Mean nearest-neighbour distance of AlP (zinc blende) as a function of biaxial strain in the (111) plane

At which biaxial strain in the (111) plane does the mean nearest-neighbour distance of AlP (zinc blende) reach 2.3604 Å, within 0.0010 Å? We answer this with PBE calculations in VASP 6.6.1. The accessible settings are restricted to -1.6, -0.8, 0, +0.8 and +1.6 %.

The run at +1.6 % returns 2.3859 Å.

Because stretching a crystal usually moves its atoms apart, a value that is too high points to 0 %. It gives 2.3840 Å.

The direction is right, the step too small. At −0.8 %, further on, the result is 2.3720 Å.

The linear estimate is about −1.57 %. Its nearest available setting, −1.6 %, returns 2.3604 Å.

This meets the target of 2.3604 Å within tolerance, ending the search after four runs.